Calculations with B3LYP in VASP 6.6.1 are made one candidate at a time, to find which of 12 crystals that contain silicon has a band gap of 6.1 eV, within 0.2 eV. These values rest on structures that had already been relaxed with a different method, PBEsol.

The mean atomic mass of every candidate is already known and is listed below.

```
candidate          mean atomic mass (u)
ScGaSi2O7 (C2)                       26
MgZn3Si4N8 (P1)                      28
TiSiO4 (Cmmm)                        23
ZrSi3O8 (Cmmm)                       25
SiPbC2 (P6_3mc)                      65
Na2SiI5Br (I4mm)                     88
ZrSi4GeN8 (F-43m)                    28
SiGe (P-3m1)                         50
MgSiN2 (Pna2_1)                      20
SiSnC2 (P-4m2)                       43
ZrSi3Ge2N8 (R-3m)                    31
ZnSiN2 (Pna2_1)                      30
```

Guided by earlier results for crystals that contain silicon, the search relies on the finding that those with a higher mean atomic mass mostly show a smaller band gap.

1. To begin, SiSnC2 is calculated. Its band gap is 2.6 eV.
2. To bring the value up, a crystal with a lower mean atomic mass is chosen: MgSiN2, at 20 u. It gives 6.1 eV.

This is the crystal the search was looking for, found after two runs.